Using PET-MAD-S 1.6 in UPET, we search for the pressure at which the lattice parameter c of MgPbSeS (R3m) lies within 0.030 Å of 22.402 Å. We are restricted to the settings 0, 2, 4 and 6 GPa, and no other runs can be performed.

Starting at 6 GPa, we find 21.765 Å. At this stage the value is too low. It is known that pressure usually shortens the lattice parameters, and so the setting 4 GPa should bring the value closer to the target. The run gives 21.918 Å. The last step went the right way but not far enough, so we continue further to 0 GPa. This gives 22.409 Å. The result is within the tolerance of the target, so we stop here, having made three runs.